Adjusting the strain along [1-100] under uniaxial stress to reach a set volume per atom in GaInN2 (P3m1)

Using PBE in VASP, we determined the strain along [1-100] under uniaxial stress required for the volume per atom of GaInN2 (P3m1) to equal 13.705 Å³ within 0.010 Å³. Runs are available at -4.5, -3, -1.5 and 0 % and at no other settings.

The first calculation, at -4.5 %, gave 13.614 Å³.

It is known that stretching a crystal usually gives it more volume. With the current value too low, the search moved to -1.5 %, where the result was 13.808 Å³.

A straight line through the last two points reaches the target at about -3.1 %. The nearest available setting is -3 %, which gave 13.710 Å³.

With this value inside the tolerance, the search was concluded.